Searching crystals that contain strontium for a wanted density

Which of 11 crystals that contain strontium has a density of 5.67 g/cm³, within 0.10 g/cm³? We calculate the density for one candidate at a time with MACE-MPA-0 in MACE 0.3.16. The mean atomic mass needs no new calculation. The values for all candidates are these:

| candidate | structure | mean atomic mass (u) |
|---|---|---|
| SrGeS3 | cubic perovskite | 51.29 |
| SrWO4 | I4_1/a | 55.91 |
| SrGeN2 | P4/nmm | 47.07 |
| SrNiCuAs2 | I-4m2 | 71.94 |
| BaSrTa2O6 | Amm2 | 68.28 |
| SrCaTi2O6 | I-42m | 31.94 |
| Ba3SrNb2O9 | P-3m1 | 55.29 |
| Sr4ZrHf2SnO12 | P2/m | 55.47 |
| Ba2SrZr3O9 | Pmm2 | 52.00 |
| BaSrBi2O6 | Cm | 73.89 |
| Sr3Ru2SnO9 | Cmmm | 48.51 |

Previous results for crystals that contain strontium point to a simple trend, in which those with a higher mean atomic mass mostly also have a higher density. The choice of candidates follows this trend.

Starting with SrGeN2, we get 5.46 g/cm³. To bring the result up, we choose SrGeS3, whose mean atomic mass is higher at 51.29 u. The calculation gives 3.81 g/cm³. With SrGeS3, the result went away from the target, contrary to the rule of thumb. Clearly the mean atomic mass is not the whole story, but we continue. To bring the result up, we choose BaSrTa2O6, whose mean atomic mass is higher at 68.28 u. The calculation gives 8.17 g/cm³. Going by a linear estimate through the last two results, the target lies at a mean atomic mass near 58.54 u. Among the remaining crystals, SrWO4 is closest with 55.91 u, and it gives 6.01 g/cm³. From the last two results, a straight line reaches the target at a mean atomic mass of about 53.96 u. We take Ba3SrNb2O9 (55.29 u), the nearest remaining candidate, and get 5.59 g/cm³. Its value matches the target of 5.67 g/cm³ within the tolerance, so this is the crystal the search was meant to find.